The aim is to find a crystal among 9 crystals of space group I4/mmm that contain carbon whose Grüneisen parameter is 1.454, accurate to 0.020. Candidates are run one at a time with PBEsol in VASP.

Earlier calculations provide the Debye temperature for every candidate, shown here.

\begin{tabular}{lr}
\hline
candidate & elastic Debye temperature (K) \\
\hline
HfTi2CN2 & 730.26 \\
Zr2TaC3 & 669.79 \\
Zr2HfC3 & 635.17 \\
ZrHf2C3 & 586.30 \\
LuNi2B2C & 463.05 \\
Zr2TiC3 & 756.21 \\
YNi2B2C & 538.27 \\
HfTi2C3 & 716.05 \\
Ti2VC3 & 960.65 \\
\hline
\end{tabular}

Earlier results for crystals of space group I4/mmm that contain carbon show that those with a higher Debye temperature mostly have a larger Grüneisen parameter, which guides the choice.

The search begins with HfTi2CN2, giving 2.024. Since the value is too high, a crystal with a lower Debye temperature comes next. That is LuNi2B2C, at 463.05 K, and it yields 1.391. From a straight line through the last two results, the Debye temperature we want is about 489.64 K. The nearest remaining candidate is YNi2B2C (538.27 K), giving 1.400. The value falls short of the target, which points to a higher Debye temperature. The next candidate is ZrHf2C3, with 586.30 K, giving 1.562. The search has ended without a match. Going by the results so far and the rule that guided the search, the crystal we are after should have a Debye temperature between 538.27 K and 586.30 K, but none of the untried candidates falls in that range. The nearest result was for YNi2B2C, at 1.400.